# A crystal with a set longitudinal speed of sound, chosen from crystals of space group I4/mmm

One candidate at a time, PET-MAD-S 1.6 calculations in UPET give the longitudinal speed of sound of 11 crystals of space group I4/mmm, with the aim of reaching 5.78 km/s within 0.20 km/s. For each candidate, the volume per atom is already known from earlier calculations and is given below.

```
candidate  volume per atom (Å³)
Ca2As                     27.06
Zr2TaC2N                  12.17
Al3In                     18.25
HfTi2CN2                  10.62
Sc3InN4                   11.66
YNi2Si2                   14.78
HfAgGe                    17.94
Ti4CN2                    10.99
Hf2TiC3                   11.81
Cu2AgPt                   13.90
Y2Sc2InN5                 13.05
```

Since earlier results for crystals of space group I4/mmm show that those with a larger volume per atom mostly have a lower longitudinal speed of sound, the volume per atom of each candidate offered a guide to where its longitudinal speed of sound would lie.

The first candidate is HfAgGe, and its longitudinal speed of sound comes out as 4.28 km/s. The result is too low. Turning to a smaller volume per atom, the next candidate is Y2Sc2InN5 (13.05 Å³), which gives 7.56 km/s. The last two results, joined by a straight line, point to a volume per atom of about 15.70 Å³. Running YNi2Si2 (14.78 Å³), the nearest remaining, gives 6.25 km/s. For reference, the volume per atom sought lies in the interval from 14.78 Å³ to 17.94 Å³, as follows from the results so far and the rule used to choose candidates. The untried candidates all lie outside this interval. The search therefore closes without a match, and the closest computed value is 6.25 km/s, for YNi2Si2.